# Hunting through crystals that contain manganese for a target mean nearest-neighbour distance

My aim was a crystal with a mean nearest-neighbour distance of 2.661 Å, within 0.030 Å, chosen from 14 crystals that contain manganese. I calculated each candidate's mean nearest-neighbour distance in turn with PET-OMat-S in UPET 0.3.1. Each candidate's mean atomic mass was available before the search:

```json
[
  {"candidate": "Mn3Co2Ni7 (Pmmm)", "mean atomic mass (u)": 57.79},
  {"candidate": "Mn2TeSe (P-6m2)", "mean atomic mass (u)": 79.11},
  {"candidate": "MnFeNiPt (P4mm)", "mean atomic mass (u)": 91.14},
  {"candidate": "MnIr3 (P6_3/mmc)", "mean atomic mass (u)": 157.90},
  {"candidate": "MnZn2Te3 (Imm2)", "mean atomic mass (u)": 94.75},
  {"candidate": "MnCrP2 (P-3m1)", "mean atomic mass (u)": 42.22},
  {"candidate": "MnAs4 (P-1)", "mean atomic mass (u)": 70.93},
  {"candidate": "Mn2ZnS4 (spinel)", "mean atomic mass (u)": 43.36},
  {"candidate": "MnFeCo (Cmme)", "mean atomic mass (u)": 56.57},
  {"candidate": "Li2MnZnO4 (P-6m2)", "mean atomic mass (u)": 24.77},
  {"candidate": "Li2MnCoAs2 (P-4m2)", "mean atomic mass (u)": 46.27},
  {"candidate": "Ti3Mn3InAs (Amm2)", "mean atomic mass (u)": 62.27},
  {"candidate": "SrCaTiMnO6 (Pmmm)", "mean atomic mass (u)": 32.65},
  {"candidate": "MnPdO2 (R-3m)", "mean atomic mass (u)": 48.34}
]
```

Among crystals that contain manganese, earlier results suggest that a higher mean atomic mass mostly goes with a larger mean nearest-neighbour distance. That gave me a way to choose.

The first candidate is MnPdO2, and its mean nearest-neighbour distance comes out as 2.016 Å. That is too low, so next comes a crystal with a higher mean atomic mass: MnIr3, with 157.90 u. It gives 2.654 Å. That value is what I was looking for, so the search ends with this crystal.